## Finding the right biaxial strain in the (0001) plane for the density of Eu2Al3Ga (R-3m)

At what biaxial strain in the (0001) plane does the density of Eu2Al3Ga (R-3m) reach 5.847 g/cm³, within 0.010 g/cm³? Calculations with MACE-MPA-0 in MACE 0.3.16 answer the question. Runs were possible at a fixed set of values, namely -2.25, -1.5, -0.75 and 0 %.

The first run, at -1.5 %, gives 5.926 g/cm³.

The result is too high. Basic physics says that stretching a crystal usually lowers its density. This makes -0.75 % the sensible next setting. It returns 5.854 g/cm³. That is within the tolerance, so the search ends here.